The aim is to set the thickness of a hydrogen-capped film with (110) faces so that SiC (zinc blende) reaches a band gap of 1.78 eV, to within 0.05 eV. Calculations with PBE in GPAW are used for this. We can only run the calculations at 6.2, 10.8, 15.5 and 20.1 Å.

To begin, we take 6.2 Å. This yields 2.45 eV. The first setting was the outermost one available. Its value was too high. So the remaining choices all lie on one side. We try 10.8 Å next and obtain 1.81 eV. The result falls within the tolerance. No further runs are needed.